This entry records a search among 8 carbon interstitials in crystals that contain platinum for one with a defect formation energy of 1.266 eV, within 0.040 eV. Candidates are calculated one after another with PET-OMat-S, using UPET 0.3.1.

For reference, the table below lists the maximum shift of a host atom of every candidate from previous calculations.

```
candidate  crystal structure                                                                     defect  max. shift of a host atom (Å)
CdPt3             Cu3Au type                                           C interstitial, cell of 33 atoms                            0.1
AlPtMo6                 Pm-3                                           C interstitial, cell of 33 atoms                            0.4
Pt                      R-3m  C interstitial, +2.4% biaxial strain in the (111) plane, cell of 28 atoms                            0.1
Co2NiPt                 Pmmm                                           C interstitial, cell of 33 atoms                            0.2
Al4CuPt                 R-3m                                           C interstitial, cell of 25 atoms                            0.6
BaPtSi3                 I4mm                                           C interstitial, cell of 26 atoms                            0.5
YCdPt                   I4mm                                           C interstitial, cell of 28 atoms                            0.3
PtIrSi2               P2_1/m                                           C interstitial, cell of 33 atoms                            0.8
```

The choice is guided by earlier results for carbon interstitials in crystals that contain platinum: in these, the defect formation energy is mostly higher where the maximum shift of a host atom is larger.

The first candidate is the C interstitial in CdPt3, with a defect formation energy of 0.576 eV.

The value is below the target. The next candidate has a larger maximum shift of a host atom: the C interstitial in YCdPt, at 0.3 Å, which gives 2.053 eV.

On a linear estimate, the target corresponds to a maximum shift of a host atom near 0.2 Å. Among the remaining crystals the C interstitial in Co2NiPt is closest, at 0.2 Å, and its result is 1.270 eV.

The search is complete after three runs, as this is the crystal sought.